Target: a volume per atom of 30.03 Å³ for Sb2TeSe2 (R-3m), with a tolerance of 0.03 Å³. We vary the strain along [0001] under uniaxial stress and calculate each case with rVV10 in VASP 6.6.1. Only -2, -1, 0, +1 and +2 % are possible settings for a run here.

The first run, at 0 %, gives 30.19 Å³. So far the result is too high. The physics helps here: stretching a crystal usually gives it more volume. Following that, we run -2 % and obtain 29.91 Å³.

From the last two runs, a straight line gives about -1.1 %. Closest available is -1 %, which gives 30.04 Å³. That is inside the tolerance. No further runs are needed.